The search is for a crystal among 11 films that contain nitrogen whose ionisation energy is 5.552 eV within 0.100 eV. Calculations with HSE06 in VASP are done for one candidate at a time. From earlier calculations, band gap is available for every candidate and is given in the table below.

```
candidate      crystal structure    film  band gap (eV)
Hf2CN4(11-20)              P-3m1   8.8 Å          2.948
ScGaN2(10-10)               R-3m   4.5 Å          0.764
Ba2ZnAsN(010)             P2_1/m   8.3 Å          1.343
CdSiN2(010)               Pna2_1  16.7 Å          2.721
ZrZnN2(11-20)               P3m1   9.8 Å          3.299
Mg2SbN3(100)              Cmc2_1   5.1 Å          2.424
InAlN2(010)               Pna2_1  13.3 Å          2.506
Ca2PN3(001)                 Cmce   5.6 Å          3.157
Sr2NF(001)                 Fd-3m  13.2 Å          1.678
MgCN2(11-20)            P6_3/mmc   8.1 Å          4.289
GeN2(001)                   Pa-3  11.7 Å          2.453
```

The choice was guided by a trend seen in earlier results for films that contain nitrogen: a larger band gap mostly comes with a higher ionisation energy.

A first calculation for ScGaN2(10-10) yields 3.321 eV.

As the result is below the target, InAlN2(010) was chosen next for its larger band gap (2.506 eV). This gives 6.197 eV.

A linear estimate from the last two results places the target near a band gap of 2.115 eV. The closest remaining candidate is Mg2SbN3(100), at 2.424 eV, which gives 5.329 eV.

This is too low, so a crystal with a larger band gap is taken next: GeN2(001), with a band gap of 2.453 eV. It gives 5.530 eV.

The search therefore stops here, since this is the crystal that was sought.